The question addressed is at which biaxial strain in the (001) plane the band gap of AlGaB4N6 (Pm) comes to 4.072 eV, within 0.030 eV. It is answered with HSE06@PBE calculations in GPAW 26.7.0. The geometries used here were obtained from an earlier relaxation with r2SCAN. Runs are restricted to -3, -2, -1 and 0 %.

At 0 %, a value of 4.210 eV is obtained in the first run. The first run was made at one end of the available settings, and its value was too high. Only settings on one side remain, so −2 % was run next. It gave 3.864 eV. A straight line through the last two runs reaches the target at about −0.8 %. The nearest available setting, −1 %, gives 4.054 eV. With this, 4.072 eV is reached within the tolerance, and no further setting is tried.